**Identifying, among films that contain chlorine, a crystal of given electron affinity**

This search looks for a crystal with an electron affinity of 5.1 eV, within 0.1 eV, among 12 films that contain chlorine. Each candidate is calculated separately with HSE06@PBE as implemented in GPAW. Geometries were taken from a prior relaxation with LDA. The candidates and their band gap, known from earlier calculations, are as follows.

```
candidate          crystal structure                     film  band gap (eV)
CsICl2(11-20)                   R-3m                   15.0 Å            3.2
Cs2GeCl6(111)                  Fm-3m                   17.1 Å            3.5
YClO(101)                     P4/nmm                   13.2 Å            5.7
CsCl(110)                  CsCl type                   16.8 Å            5.7
Zn3Hg3Cl2F10(100)                  –  10 Å, Cl at the surface            2.0
KAuCl4(100)                   I4/mcm                   10.6 Å            2.9
Na2BrCl(11-20)                  R-3m                   15.9 Å            5.3
K2ICl(11-20)                    R-3m                    6.8 Å            4.6
PbClF(100)                    P4/nmm                    8.0 Å            4.8
Li2LuCl5(100)                   I4/m                    4.0 Å            3.6
Cs2TeCl6(111)                  Fm-3m                   11.6 Å            3.3
Ba2PCl(11-20)                   R-3m                    6.8 Å            1.2
```

For films that contain chlorine, earlier results indicate that the electron affinity is mostly smaller where the band gap is larger. This trend is used to select the next candidate. For the first candidate, PbClF(100), the electron affinity comes out as 2.5 eV. The result is too low. The next candidate therefore has a smaller band gap: KAuCl4(100), at 2.9 eV, which gives 5.0 eV. This meets the target within the tolerance, and the crystal sought is thus identified.